Adjusting the strain along [100] under uniaxial stress to set the uniaxial stress of TiNb3Ru4 (Cmmm)

Calculations at the PBE level in VASP were used to locate the strain along [100] under uniaxial stress at which TiNb3Ru4 (Cmmm) attains a uniaxial stress of −1.553 GPa, to within 0.400 GPa. Runs can be carried out only at -2, -1, +1 and +2 %, with no intermediate settings.

A first calculation at +2 % gives a value of 4.237 GPa.

It is known that more stretching needs more tensile stress. As the value reached so far is too high, the search moves to the side this points to, where +1 % gives 2.029 GPa.

From a straight line through the last two points, the target should lie at roughly −0.6 %. The run at −1 %, the nearest setting available, yields −1.762 GPa.

Since this is within the tolerance, the search is complete after three runs.